### Matching a prescribed ionisation energy within films that contain arsenic

Among 13 films that contain arsenic, one with an ionisation energy of 5.38 eV within 0.03 eV is sought. Candidates are calculated one after another using r2SCAN in VASP. A relaxation with PBE preceded these calculations and supplied the crystal structures. Earlier calculations give the band gap of each candidate, as listed in the following table.

\begin{tabular}{lrrr}
\hline
candidate & crystal structure & film & band gap (eV) \\
\hline
Al3SbAs2(110) & – & 12 Å, Sb at the surface & 0.769 \\
B2AsN(010) & C2/m & 6.6 Å & 0.323 \\
ZnAs(001) & Pbca & 7.6 Å & 1.135 \\
Al5SbAs3P(010) & Imm2 & 4.1 Å & 1.651 \\
PbSbAsO6(11-20) & P312 & 5.2 Å & 3.216 \\
AlIn2SbAs2(11-20) & P3m1 & 8.7 Å & 1.271 \\
CdSiAs2(110) & I-42d & 4.2 Å & 1.234 \\
In2AsP(11-20) & R3m & 6.4 Å & 0.861 \\
Ga3As2N(100) & Imm2 & 7.6 Å & 1.481 \\
In5As4P(100) & I-4m2 & 4.3 Å & 1.754 \\
CuAsS(010) & Pnma & 5.7 Å & 1.102 \\
AlGa2As3(11-20) & P3m1 & 6.1 Å & 0.585 \\
Al2AsP(11-20) & R3m & 11.9 Å & 1.440 \\
\hline
\end{tabular}

In earlier work on films that contain arsenic, crystals with a larger band gap were mostly found to have a higher ionisation energy. The search uses this tendency to select candidates.

The first candidate is Al3SbAs2(110), with an ionisation energy of 5.00 eV.

A result below the target calls for a crystal with a larger band gap. The next candidate, AlIn2SbAs2(11-20) (1.271 eV), gives 5.16 eV.

Following a straight line through the two most recent results leads to a band gap near 1.961 eV. The next candidate is therefore In5As4P(100), at 1.754 eV, giving 5.37 eV.

The result matches the target of 5.38 eV within the tolerance, so this is the crystal that was looked for.